Adjustment of share of Sb replaced by Nb to reach a specified mean nearest-neighbour distance for Sb2O5 (Cmcm)

A target mean nearest-neighbour distance of 1.9027 Å for Sb2O5 (Cmcm), within 0.0060 Å, is approached by varying the share of Sb replaced by Nb, with each run computed using PBEsol in VASP. The accessible settings were limited to 0, 25, 50, 75 and 100 %, and no intermediate values were considered.

An initial run at 25 % yields 1.9658 Å. The result is too high. Since a single run does not indicate which direction to take, a further calculation at 0 % is made, yielding 1.9834 Å. Since the previous step increased the deviation, a run on the opposite side, at 75 %, is performed and gives 1.9054 Å. This result is within the tolerance, so the search was concluded.